# Matching a set band gap across crystals of three elements

The target is a band gap of 3.5 eV, within 0.1 eV. The candidates are 12 crystals of three elements. One candidate at a time is calculated with revTPSS in VASP 6.6.1. Relaxation of the structures was done separately, with PBEsol. For each candidate, the mean atomic mass is known in advance:

\begin{tabular}{lr}
\hline
candidate & mean atomic mass (u) \\
\hline
CdZnS2 (P3m1) & 60.48 \\
Cd5Te4S (Imm2) & 110.45 \\
Ag6HgCl8 (Fm-3m) & 75.43 \\
Cd2TeSe (P-4m2) & 107.85 \\
Y3AlO6 (R3) & 38.97 \\
Mg3Pd3As4 (P-43m) & 69.19 \\
Ga2PN (P3m1) & 46.11 \\
SnSb2Te4 (I-4m2) & 124.66 \\
LaAlO3 (cubic perovskite) & 42.78 \\
TaHO3 (R-3) & 45.99 \\
HfTiO4 (P2\_1/m) & 48.39 \\
NiAgRu2 (R-3m) & 92.18 \\
\hline
\end{tabular}

Earlier results for crystals of three elements show a trend. Those with a higher mean atomic mass mostly have a smaller band gap. This guides the choice of candidate. Candidate one is Cd5Te4S. The calculated value is 0.8 eV. The target is higher. Hence CdZnS2 is tried, whose mean atomic mass is lower at 60.48 u. Its value is 1.6 eV. This is below the target. The next candidate should have a lower mean atomic mass. The choice is Y3AlO6 (38.97 u), which gives 4.7 eV. The linear estimate from the last two results is a mean atomic mass of roughly 47.30 u. HfTiO4, with 48.39 u, is the closest of those left, and its result is 3.0 eV. The last two results, joined by a straight line, suggest a mean atomic mass of about 45.62 u. Among those left, TaHO3 (45.99 u) is closest, and it gives 2.8 eV. The calculation for TaHO3 did not bring the target closer. Clearly the mean atomic mass does not decide alone. The search continues. A result that is too low calls for a lower mean atomic mass. The candidate LaAlO3 has 42.78 u. It yields 3.5 eV. This is the crystal sought. The search stops after six runs.